The task is to find the biaxial strain in the (001) plane at which the density of ZnO2 (Pa-3) reaches 5.448 g/cm³, within 0.009 g/cm³. This is determined by calculations with PBEsol in VASP. Runs are limited to 0, +1, +2 and +3 %.

The search starts at 0 %, with a result of 5.576 g/cm³. So far the value is too high. It is known that stretching a crystal usually lowers its density. The next setting is therefore +2 %, which gives 5.454 g/cm³. This meets the target: at +2 % the value is 5.454 g/cm³, after two runs in total.